# Crystals of space group P3m1 that contain oxygen: a search by band gap

Among 9 crystals of space group P3m1 that contain oxygen, we want one whose band gap comes to 4.104 eV, within 0.080 eV. The calculations use AM05 in Quantum ESPRESSO, one candidate at a time. The table below lists the mean nearest-neighbour distance for each candidate, taken from earlier calculations.

```
candidate  mean nearest-neighbour distance (Å)
LaScO3                                   2.179
LuYO3                                    2.216
La2LuYO6                                 2.307
LaLuO3                                   2.243
TaMoCO                                   2.164
LaAlO3                                   2.044
La2YAlO6                                 2.213
LaYO3                                    2.312
La2YScO6                                 2.270
```

We can use a trend seen in earlier results for crystals of space group P3m1 that contain oxygen. Those with a larger mean nearest-neighbour distance mostly have a larger band gap, which tells us where to look. We start with La2YAlO6. Its band gap comes out as 2.798 eV. We are below the target, which points to a larger mean nearest-neighbour distance. The next candidate is LaYO3, with a mean nearest-neighbour distance of 2.312 Å, and it gives 4.061 eV. This crystal meets the target of 4.104 eV, so no more candidates need to be checked. In total the search took two runs.